Adjusting biaxial strain in the (0001) plane to reach a target mean nearest-neighbour distance in CaGaSiH (P3m1)

The task is to find the biaxial strain in the (0001) plane that brings the mean nearest-neighbour distance of CaGaSiH (P3m1) to 2.0954 Å within 0.0030 Å. To this end, calculations were performed with MACE-MPA-0 in MACE. The available settings are limited to -3, -1.5, 0, +1.5 and +3 %, and calculations at intermediate values are not possible.

The initial run was made at 0 % and produced 2.0837 Å. Because stretching a crystal usually moves its atoms apart, a value that is too low indicates which side of the range to pursue. The run at +1.5 % was chosen on that basis and yields 2.0967 Å. The search is therefore complete, having required two runs in total.